Finding the right strain along [001] under uniaxial stress for the uniaxial stress of NbCo4W (F-43m)

For NbCo4W (F-43m), we want a uniaxial stress of 6.04 GPa (within 0.80 GPa) and ask which strain along [001] under uniaxial stress gives it. Calculations with PBEsol in VASP were used to find out. Our choice was restricted to the settings we could actually run, which were -3, -1.5, +1.5 and +3 %.

The run at +3 % comes out at 8.10 GPa.

So far the value is too high. We know that more stretching needs more tensile stress, so the next step was -1.5 %, which gave -4.33 GPa.

The target lies between the results at -1.5 % and +3 %, so we tried +1.5 %, which lies between them. It gives 4.20 GPa.

In the end no setting worked. The settings +1.5 % and +3 % are neighbours, and 6.04 GPa falls between their results, yet both miss the tolerance. The nearest is +1.5 %, giving 4.20 GPa, and a linear interpolation puts the target at roughly +2.2 %.